This section locates, by PBE0@PBE calculations in GPAW 26.7.0, the strain along [1-100] under uniaxial stress for which the band gap of WMo2Se2S4 (P3m1) equals 1.650 eV within 0.010 eV. All structures used here were relaxed beforehand with rev-vdW-DF2. Calculations are available only at 0, +0.75, +1.5 and +2.25 %.

We begin at 0 %, which gives 1.851 eV. Because the first run, at the end of the range, produced a value above the target, the search continued on the only side left. The run at +1.5 % gave 1.714 eV. The linear estimate from the last two runs places the target near +2.20 %. We run at +2.25 %, the closest available setting, and obtain 1.648 eV. The result meets the target of 1.650 eV within the tolerance, ending the search after three runs.